**Finding the pressure that gives LiZnN (half-Heusler) a target volume per atom**

Using VASP 6.6.1 at the LDA level, we searched for the pressure giving LiZnN (half-Heusler) a volume per atom of 8.45 Å³, within 0.04 Å³. Calculations can only be run at the following settings: 0, 5, 10 and 15 GPa.

A first calculation at 0 GPa yields 9.22 Å³.

At this stage the value is too high. Given that pressure lowers the volume per atom, the next setting is 5 GPa, at 8.92 Å³.

Drawing a straight line through the last two results suggests about 12.8 GPa. The nearest setting we can use is 15 GPa, giving 8.44 Å³.

This is close enough to 8.45 Å³, and the search ends after three runs.